Here the question is at which pressure the lattice parameter c of AlGa3As2N2 (P3m1) comes to 12.0551 Å (within 0.0100 Å). Calculations with PBE in CP2K 2026.2 provide the answer. Runs are available at 0, 2.5, 5, 7.5 and 10 GPa and at no other settings.

A first run at 0 GPa returns 12.1418 Å.

The value so far is too high. Since pressure usually shortens the lattice parameters, the next run moved to 2.5 GPa, which gave 12.0544 Å.

The value 12.0544 Å at 2.5 GPa is close enough to 12.0551 Å, which completes the search in two runs.

If we interpolate between the calculated points, a value of exactly 12.0551 Å corresponds to about 2.48 GPa.